This section searches 10 crystals that contain scandium for a maximum zone-centre phonon frequency without LO shift of 274.33 cm⁻¹ within 20.00 cm⁻¹. Each candidate is calculated in turn with PBE in VASP.

The following table shows the volume per atom of each candidate, taken from earlier calculations.

```
candidate    structure  volume per atom (Å³)
Sc3In2N5          Immm                12.146
ScAl2InN4        P-42m                12.812
Sc3InN4           C2/m                11.915
ScAl2InN4          I-4                12.771
ScGaCu2O4         P2/m                12.303
Cs2ScAgCl6       Fm-3m                29.702
YSc3GaN5           R3m                11.805
ScAl3       Cu3Au type                17.307
ScIr3       Cu3Au type                15.348
YScInN3          P-3m1                13.085
```

Earlier results for crystals that contain scandium show that those with a larger volume per atom mostly have a lower maximum zone-centre phonon frequency without LO shift. This guides the choice of candidates.

We begin with ScAl2InN4 (I-4), which gives 658.95 cm⁻¹.

We continue with Cs2ScAgCl6, whose volume per atom is larger at 29.702 Å³, because the last result is too high. This yields 276.95 cm⁻¹.

This crystal meets the target of 274.33 cm⁻¹, and the search stops.